## Locating the biaxial strain in the (010) plane at which Ti3MoSi4 (Pmmm) reaches a set mean nearest-neighbour distance

Find the biaxial strain in the (010) plane for which the mean nearest-neighbour distance of Ti3MoSi4 (Pmmm) is 2.50 Å, to within 0.01 Å. The mean nearest-neighbour distance comes from PBEsol calculations in the unnamed plane-wave code. The available settings are -2.25, -1.5, -0.75 and 0 %. There are no runs at any other setting.

The first calculation, at 0 %, yields 2.56 Å. The value so far is too high. Since stretching a crystal usually moves its atoms apart, the next setting to try is -1.5 %, on the side that this points to. It gives 2.52 Å. Draw a straight line through the last two points: it hits the target near -2.25 %. We take -2.25 %, the closest setting, and get 2.50 Å. That is within the tolerance, so the search stops here.